**Search for the biaxial strain in the (001) plane that gives NbW2MoTe3S5 (Pm) a target density**

For NbW2MoTe3S5 (Pm), the biaxial strain in the (001) plane is varied until the density equals 7.27 g/cm³ within 0.02 g/cm³. All runs use r2SCAN+D3(BJ) in VASP. No settings other than -3, -2, -1 and 0 % are available for runs.

At −2 %, the first result is 7.47 g/cm³. The value so far is too high. Since stretching a crystal usually lowers its density, −1 % was run next. It gave 7.36 g/cm³. A linear estimate from the last two runs puts the target near −0.2 %. The closest setting available is 0 %, which gives 7.26 g/cm³. This is within the tolerance of the target, and the search ends.